The task is to pick from 12 films with (110) faces the one whose electron affinity comes within 0.100 eV of 1.205 eV. Calculations with HSEsol in VASP 6.6.1 are run for one candidate at a time. The calculations were done on structures relaxed beforehand with a separate method, PBE. For each candidate, the band gap has been calculated before, and we gather these values in the table below.

| candidate | crystal structure | film | band gap (eV) |
|---|---|---|---|
| Li3Sb(110) | Fm-3m | 13.9 Å | 1.63 |
| CsH(110) | CsCl type | 13.6 Å | 2.72 |
| SnS(110) | Pnma | 3.8 Å | 1.55 |
| MgO(110) | rock salt | 13.5 Å | 3.50 |
| CsI(110) | – | 11 Å, Cs at the surface | 4.38 |
| TiPtSi(110) | half-Heusler | 10.4 Å | 0.54 |
| Ge2N2O(110) | – | 9 Å, N at the surface | 2.93 |
| Zr2Sn3O10(110) | – | 7 Å, Zr at the surface | 3.31 |
| CdSe(110) | zinc blende | 4.4 Å | 2.74 |
| BaCl2(110) | fluorite | 15.5 Å | 5.96 |
| KI(110) | CsCl type | 6.1 Å | 4.05 |
| InCuSe2(110) | I-42d | 4.1 Å | 2.01 |

Earlier results for films with (110) faces show that band gap and electron affinity mostly move in opposite directions, so that a larger band gap tends to go with a smaller value of electron affinity. We use this to guide the choice among the candidates.

The first candidate is TiPtSi(110), and its electron affinity comes out as 3.977 eV. We are above the target and therefore move to a larger band gap. For MgO(110), at 3.50 eV, we find 2.323 eV. Joining the last two results by a straight line, we expect the target near a band gap of 5.50 eV. The closest remaining candidate is BaCl2(110), at 5.96 eV, which yields 1.197 eV. We have therefore found the crystal we were looking for, after three runs in total.